# Worked example: the biaxial strain in the (001) plane at which SnSiO4 (Cmmm) reaches a given static permittivity

Worked exercise: using PBEsol in VASP, determine the biaxial strain in the (001) plane for which the static permittivity of SnSiO4 (Cmmm) equals 13.03 to within 0.07. Only the settings 0, +1, +2 and +3 % can be computed. Intermediate values are not available.

The opening run is made at 0 %, and it returns 12.86. With the first run made at a limit of the range and its value too low, settings on only one side are left for consideration. +1 % is selected next. The result is 13.06. This lies within the tolerance, so we are finished after two runs. Interpolated between the runs, the setting for exactly 13.03 comes out at about +0.85 %.